### Determination of the pressure at which AlB3As4 (Imm2) attains a target lattice parameter a

The aim was to find the pressure at which the lattice parameter a of AlB3As4 (Imm2) reached 3.446 Å within 0.001 Å. This was determined from GFN1-xTB calculations in tblite. The grid of settings comprised 0, 1.5, 3 and 4.5 GPa only.

The initial setting was 0 GPa, giving 3.455 Å. The run so far had given a value that was too high. The next setting, 3 GPa, was taken on the side indicated because pressure usually shortens the lattice parameters. It yielded 3.437 Å.

According to a linear estimate based on the last two runs, the target lay at about 1.5 GPa. The next run was therefore made at 1.5 GPa, giving 3.446 Å. This was within the tolerance, and the search ended.